At what biaxial strain in the (0001) plane is the density of SiC (R3m) equal to 3.242 g/cm³, within 0.004 g/cm³? PBEsol calculations in VASP 6.6.1 give the answer. Runs are possible only at the following settings: -1.5, -1, -0.5 and 0 %.

First run: 0 %, result 3.216 g/cm³.

So far the result is too low. Because stretching a crystal usually lowers its density, the search moves to -1 %, which gives 3.274 g/cm³.

By a straight line through the last two points, the target lies at about -0.45 %. -0.5 % is the nearest setting and gives 3.245 g/cm³.

This is within the tolerance of the target, so the search ends.